The aim here is to find the strain along [100] under uniaxial stress at which YRe2SiC (Cmcm) attains a uniaxial stress of 1.3 GPa, to within 0.3 GPa. The uniaxial stress is computed with PBEsol in GPAW. Calculations are available only at the following settings: -1.5, -0.75, +0.75 and +1.5 %.

The first run, at +1.5 %, gives 2.8 GPa. The current value is too high, and the physics offers a clear guide here: more stretching needs more tensile stress. Following this, the search turns to -0.75 %, where the value is -1.3 GPa.

From a linear estimate based on the last two runs, the target should lie near +0.68 %. A run at the nearest available setting, +0.75 %, gives 1.4 GPa. The value falls within the tolerance, and the search stops here, having used three runs.

For reference, all of these runs are collected in the following table in the order they were made.

```
strain (%)	uniaxial stress (GPa)
1.5	2.8
-0.75	-1.3
0.75	1.4
```